We seek a crystal among 12 sheets that contain oxygen with an energy above the bulk of 0.37 J/m², within 0.02 J/m². The energy above the bulk is computed for one candidate at a time. The calculations use r2SCAN+rVV10 in VASP.

The layer spacings below are taken from earlier calculations, one per candidate.

| candidate | form | layer spacing (Å) |
|---|---|---|
| MoO3 | 2 layers | 6.94 |
| SnPHO3 | 2 layers | 6.08 |
| CoH2O2 | 4 layers | 4.54 |
| ZnPbO2 | 4 layers | 4.37 |
| NbSn2BiO6 | 2 layers | 6.67 |
| MgH2O2 | 4 layers | 4.61 |
| Tl2O | 2 layers | 6.45 |
| HfSnO3 | 2 layers | 6.83 |
| Hg2MoO4 | 2 layers | 5.87 |
| CdMoTeO6 | 2 layers | 9.03 |
| GeO | 2 layers | 4.35 |
| PbO | 4 layers | 6.12 |

For sheets that contain oxygen, layer spacings and energies above the bulk mostly move in opposite directions in earlier results. So a larger layer spacing points to a lower energy above the bulk. The choice follows this rule.

First candidate: HfSnO3, with an energy above the bulk of 0.25 J/m².

The value falls short of the target. We pick a smaller layer spacing. Hg2MoO4 has 5.87 Å and yields 0.69 J/m².

Draw a straight line through the last two points. It meets the target near a layer spacing of 6.57 Å. NbSn2BiO6 is closest, at 6.67 Å, and yields 0.27 J/m².

A straight line through the last two results puts the target at a layer spacing of about 6.48 Å. Among those left, Tl2O comes nearest, at 6.45 Å. It gives 0.37 J/m².

Tl2O gives 0.37 J/m², which meets the target. The answer is Tl2O, after four runs.